Searching crystals of four elements for a chosen band gap

Among 16 crystals of four elements, one was sought with a band gap of 2.187 eV, within 0.100 eV. The r2SCAN calculations, run in the unnamed code, took one candidate at a time.

The table below shows the mean nearest-neighbour distance for every candidate, taken from earlier calculations.

| candidate | mean nearest-neighbour distance (Å) |
|---|---|
| Sc6AlGa3N10 (Amm2) | 2.139 |
| ZrSi4GeO12 (C222) | 1.637 |
| CuSiAsS (R3m) | 2.219 |
| TiTaMoP3 (P3m1) | 2.481 |
| Ge8Te4SeS3 (R-3m) | 2.812 |
| ScTaPb2O6 (Fm-3m) | 2.171 |
| Ta2ZnCd3N6 (C2/m) | 2.122 |
| TaNbCN (Pmm2) | 2.241 |
| Ti2Mo2CN (I-4m2) | 2.018 |
| ZnCdHgO3 (C2/m) | 2.084 |
| TiNbCN (P3m1) | 2.199 |
| NbW2CN2 (P3m1) | 2.177 |
| Y4Zn2CuIr (R-3m) | 2.993 |
| AlGa3As2P2 (P-1) | 2.359 |
| InCu2BSe4 (I-4) | 2.241 |
| Lu2VBiO8 (I-4) | 1.934 |

The choice of candidates drew on a pattern seen earlier in crystals of four elements: where the mean nearest-neighbour distance was larger, the band gap was mostly smaller. The calculation for Ge8Te4SeS3, the first candidate, gave 0.239 eV. The result fell short, so a crystal with a smaller mean nearest-neighbour distance came next. AlGa3As2P2, at 2.359 Å, gave 0.703 eV. Too low, and the search moved to a smaller mean nearest-neighbour distance, choosing Ti2Mo2CN (2.018 Å), which gave 0.000 eV. With Ti2Mo2CN, the result drifted away from the target, showing that the mean nearest-neighbour distance was not the whole story. The search carried on. With the result too low, the next pick was ZrSi4GeO12, whose mean nearest-neighbour distance was smaller at 1.637 Å. It gave 5.326 eV. A straight line through the last two results put the target at a mean nearest-neighbour distance of about 1.862 Å. Of the remaining candidates, Lu2VBiO8 came nearest, with 1.934 Å, and it gave 2.135 eV. The match was close enough to 2.187 eV, and the search among the crystals ended with this one.